## A target mean nearest-neighbour distance among crystals of three elements

Here the target is a mean nearest-neighbour distance of 2.44 Å, within 0.03 Å. There are 10 crystals of three elements to choose from. We work through them one at a time with PBE in Quantum ESPRESSO. The mean atomic mass of each candidate is known in advance. Here it is.

| candidate | mean atomic mass (u) |
|---|---|
| YScCu2 (Heusler) | 65.2 |
| Zn4Te3Se (P-43m) | 90.4 |
| Ag2SiF6 (Fm-3m) | 39.8 |
| CuClF (half-Heusler) | 39.3 |
| YAg3B (Pm-3m) | 84.7 |
| Hg4SeS3 (P-43m) | 122.2 |
| HfTiB2 (P2_1/m) | 62.0 |
| TiTaC2 (R-3m) | 63.2 |
| RbMgCl3 (P6_3/mmc) | 43.2 |
| NaNbO3 (P4/mbm) | 32.8 |

Among crystals of three elements, a higher mean atomic mass mostly goes with a larger mean nearest-neighbour distance. We use this to choose the next candidate. First up is HfTiB2, with a result of 2.14 Å. The value falls short. We choose Zn4Te3Se next, since its mean atomic mass, 90.4 u, is higher. It gives 2.58 Å. Drawing a straight line through the last two results suggests a mean atomic mass of about 81.4 u. Next is YAg3B, which comes nearest with 84.7 u. It returns 2.43 Å. So this crystal is the one sought. We stop here.